For WSeS (P-3m1), the effective hole mass depends on biaxial strain in the (0001) plane. The aim is a value of 0.850 mₑ, within 0.008 mₑ. The calculations are done with GFN1-xTB in tblite. The settings at which a calculation may be performed are restricted to -2, -1, 0, +1 and +2 %.

A first calculation at 0 % gives 0.752 mₑ.
The value is below the target. The direction is not yet known. A second run at +1 % gives 0.717 mₑ.
A straight line through the last two runs reaches the target at about -2.8 %. The nearest available setting is -2 %. It gives 0.854 mₑ.
The target is met within the tolerance. That ends the search after three runs.